# TaNbVN3 (P3m1): the pressure that gives a chosen volume per atom

At which pressure does the volume per atom of TaNbVN3 (P3m1) reach 9.738 Å³, within 0.020 Å³? Calculations with r2SCAN in VASP 6.6.1 answer this. Calculations can be done at 0, 3, 6 and 12 GPa and at no other setting.

At 0 GPa, the first run gives 10.074 Å³. It is known that pressure lowers the volume per atom. With the current value too high, the search continues at 6 GPa, which yields 9.896 Å³. A straight line through the last two runs reaches the target at about 11.3 GPa. The nearest setting available is 12 GPa, which gives 9.733 Å³. This is within the tolerance, and the search ends.